Adjusting biaxial strain in the (001) plane to reach a target density for Hg3Pb2S5 (I-4m2)

We sought the biaxial strain in the (001) plane at which the density of Hg3Pb2S5 (I-4m2) reaches 6.547 g/cm³, within 0.006 g/cm³, using PET-OMat-S calculations in UPET. Runs are available at -3, -2, -1 and 0 % and at no other settings.

A calculation at 0 % gives a value of 6.417 g/cm³.

Given that stretching a crystal usually lowers its density, and that the value found so far is too low, the search continues at -1 %. The result there is 6.454 g/cm³.

From the last two runs, a linear estimate puts the target at approximately -3.5 %. At -3 %, the closest available setting, the value is 6.546 g/cm³.

With the target of 6.547 g/cm³ now matched within the tolerance, the search ends after three runs.